Finding the thickness of a film with (010) faces at which Li2Ga (Cmcm) reaches a target surface energy

The task is to tune the thickness of a film with (010) faces for Li2Ga (Cmcm) until its surface energy is 1.497 J/m², give or take 0.010 J/m². Each run is a PBEsol+D3(BJ) calculation in GPAW 26.7.0. The available settings are 4.7, 9.4, 14 and 18.7 Å. No other values can be run.

We start at 18.7 Å. The result is 1.682 J/m². The first run used the setting at one end of the range, and its value came out too high. Only settings on one side remain, so 14 Å is next. It gives 1.681 J/m². The direction is right, so we keep going. At 4.7 Å, the result is 1.490 J/m². That is close enough to 1.497 J/m². We stop here.